In this part I wanted to find out at which share of Te replaced by Se the mean nearest-neighbour distance of SnTe (rock salt) reaches 3.06 Å, within 0.01 Å. To answer this I ran calculations with PBEsol in Quantum ESPRESSO. The settings available to me were 0, 25, 50, 75 and 100 %, and no others.

My first run, at 75 %, gave 3.01 Å. The value was below the target, but with only one run I did not know in which direction to change the setting. I therefore tried 25 % next and got 3.10 Å.

From a linear estimate based on the last two runs, the target should be at about 47 %. I ran the closest available setting, 50 %, and got 3.06 Å. Because this result is within the tolerance of the target, I did not need any further runs.